# Finding the strain along [0001] under uniaxial stress that gives AlGaInN3 (P3m1) a chosen mean nearest-neighbour distance

Which strain along [0001] under uniaxial stress gives AlGaInN3 (P3m1) a mean nearest-neighbour distance of 1.940 Å, within 0.002 Å? We find out by calculation with MACE-MPA-0 in MACE. Runs are available only at -2.4, -1.2, 0, +1.2 and +2.4 %.

First run: at -1.2 %, the result is 1.947 Å. So far the value is too high. We know that stretching a crystal usually moves its atoms apart. The search therefore moves to -2.4 %. The result is 1.940 Å. The result is close enough to 1.940 Å. The search is complete after two runs.